Among 15 crystals that contain silicon, the crystal with a minimum direct gap of 3.66 eV, within 0.20 eV, was searched for by calculating candidates individually with rSCAN in VASP 6.6.1. The geometries were taken from earlier relaxations performed with PBEsol. The candidates and their known mean atomic masses are listed in the table below.

| candidate | mean atomic mass (u) |
|---|---|
| SnSiO4 (F-43m) | 35.1 |
| SiGeSn2O8 (Pmmm) | 38.8 |
| Si7Ge (Amm2) | 33.7 |
| SiO2 (Imma) | 20.0 |
| Si3Ge (P-4m2) | 39.2 |
| Si3Ge3N8 (P-6) | 29.6 |
| Si2GeO6 (C2) | 25.0 |
| Si5GeN8 (Pm) | 23.2 |
| SiC (Pnnm) | 20.0 |
| Lu2Si2O7 (Fd-3m) | 47.1 |
| SiSn3O8 (Immm) | 42.7 |
| Si2GeO6 (C222) | 25.0 |
| TiSiO4 (P2_1) | 23.3 |
| SiO2 (C2) | 20.0 |
| Si3Ge (Fmm2) | 39.2 |

Among crystals that contain silicon, earlier results show that a higher mean atomic mass generally goes with a smaller minimum direct gap. This trend guided the choice of candidates. The first candidate, Si3Ge (Fmm2), gave a minimum direct gap of 0.55 eV. Since the value was too low, Si2GeO6 (C2) was calculated next, its mean atomic mass of 25.0 u being lower. The result was 5.52 eV. A straight line through the last two results places the target at a mean atomic mass of about 30.3 u. Of the remaining candidates, Si3Ge3N8 (29.6 u) comes closest, and it gave 3.81 eV. As the value lies within the tolerance, this is the crystal sought, found after three runs.